# Protocol: the share of Nb replaced by Ta needed for a target lattice parameter a of NbBrN (P3m1)

At which share of Nb replaced by Ta does the lattice parameter a of NbBrN (P3m1) come to 3.2758 Å, within 0.0010 Å? I settle this with PBE+D3(BJ) calculations in VASP 6.6.1. The protocol allows runs at 0, 25, 50, 75 and 100 % and at no other settings.

My first calculation is at 75 %, with a result of 3.2635 Å. The value is below the target, and one run does not show the direction. A second run at 50 % gives 3.2703 Å. I estimate the target at about 30 % with a straight line through the previous two runs. Running at 25 %, the nearest setting, I obtain 3.2726 Å. The value moved toward the target without reaching it, so I continue to 0 %. It gives 3.2778 Å. The search ends without a match. Neighbouring settings 0 % and 25 % bracket the target of 3.2758 Å, yet both results stay outside the tolerance. I record 0 % as the closest, with 3.2778 Å, and note that linear interpolation puts the target at about 10 %.